## Screening crystals that contain selenium for a chosen mean nearest-neighbour distance

Among 11 crystals that contain selenium, we look for a mean nearest-neighbour distance of 2.44 Å within 0.02 Å. Candidates are run one after another, with r2SCAN+D3(BJ) in VASP. For all candidates, the mean atomic mass is known in advance:

| candidate | mean atomic mass (u) |
|---|---|
| Bi2As4Te8Se (Cm) | 121.2 |
| Pt4TeSe4S3 (Cm) | 110.0 |
| SbAsTeSe2 (P2/m) | 96.4 |
| GaIn5Se6 (Cm) | 93.1 |
| ZrSnSe4 (C2/m) | 87.6 |
| HfSnSe3S (Pm) | 94.4 |
| GaInTeSe (P-3m1) | 97.8 |
| GaBi5Te5Se4 (P3m1) | 137.9 |
| NbW3Se4S4 (Cm) | 90.7 |
| WMo3Se4S4 (Cm) | 76.3 |
| ZrTaSnSe6 (P3m1) | 96.1 |

In crystals that contain selenium, a larger mean nearest-neighbour distance mostly goes with a higher mean atomic mass, according to earlier results. This guides the search.

1. The first candidate is ZrSnSe4. Its mean nearest-neighbour distance comes out as 2.69 Å.
2. Too high. Next is WMo3Se4S4, whose mean atomic mass is lower, at 76.3 u. The result is 2.44 Å.

This crystal fits, and the search is done after two runs.